Of 10 crystals that contain germanium, one is sought whose minimum direct gap comes to 5.944 eV, within 0.200 eV. Each candidate is calculated in turn with r2SCANh in VASP. Relaxation of the crystal structures was done first, with PBE.

The mean atomic mass of the candidates, known in advance, is listed below.

| candidate | structure | mean atomic mass (u) |
|---|---|---|
| Si2Ge2Sn | R3m | 64.03 |
| Si3Ge | P-3m1 | 39.22 |
| Si6GeSn | P-42m | 44.98 |
| GeSnO3 | Amm2 | 47.87 |
| SiGeO4 | P6_3 | 27.45 |
| SiGeO4 | Cmmm | 27.45 |
| GeO2 | P4_2/mnm | 34.88 |
| Si2GeO6 | C222 | 24.98 |
| Ti2CdGeO6 | R3 | 37.68 |
| TiPtGe | half-Heusler | 105.19 |

Earlier results for crystals that contain germanium show that those with a higher mean atomic mass mostly have a smaller minimum direct gap. This guides the choice among the candidates.

The search starts with Si3Ge, which gives 1.385 eV. This is too low, so the next candidate has a lower mean atomic mass: Si2GeO6, at 24.98 u. It gives 5.960 eV. This is the crystal that was looked for, and the search stops here.